Task: among 10 zinc vacancies, find one with a defect formation energy of 1.370 eV ± 0.200 eV. Each candidate is calculated separately with SevenNet-l3i5 in SevenNet 0.13.0. For every candidate, the outward shift of the neighbours is already available from previous calculations and is listed below.

| candidate | crystal structure | defect | mean outward shift of neighbours (Å) |
|---|---|---|---|
| ZnIn2O4 | spinel | Zn vacancy, cell of 27 atoms | 0.2 |
| Zn2NiCu | Pmmm | Zn vacancy, cell of 31 atoms | 0.0 |
| HfZn2O4 | spinel | Zn vacancy, cell of 27 atoms | 0.2 |
| MgZn4O5 | R3m | Zn vacancy (site 2 of 4), cell of 29 atoms | 0.3 |
| ZnTe | I-4m2 | Zn vacancy, +1.6% biaxial strain in the (001) plane, cell of 31 atoms | −0.2 |
| ZnO | zinc blende | Zn vacancy, cell of 31 atoms | 0.2 |
| Zn3Te2Se | Cmc2_1 | Zn vacancy (site 1 of 3), cell of 23 atoms | −0.2 |
| MgZn3O4 | P3m1 | Zn vacancy (site 4 of 6), cell of 47 atoms | 0.4 |
| ZnSiN2 | P3m1 | Zn vacancy, −0.75% biaxial strain in the (0001) plane, cell of 35 atoms | 0.0 |
| Zn3Cd2Te2S3 | R3m | Zn vacancy (site 2 of 3), cell of 29 atoms | 0.2 |

Earlier results for zinc vacancies show that those with a larger outward shift of the neighbours mostly have a higher defect formation energy. This guides the choice of candidates. Starting with the Zn vacancy in MgZn4O5, the defect formation energy comes out at 5.204 eV. Too high, so next comes a crystal with a smaller outward shift of the neighbours: the Zn vacancy in ZnTe, at −0.2 Å. It gives 0.675 eV. Since that is too low, the Zn vacancy in Zn2NiCu, with a larger outward shift of the neighbours of 0.0 Å, is next. Result: 1.465 eV. That is the crystal sought. Search complete after three runs.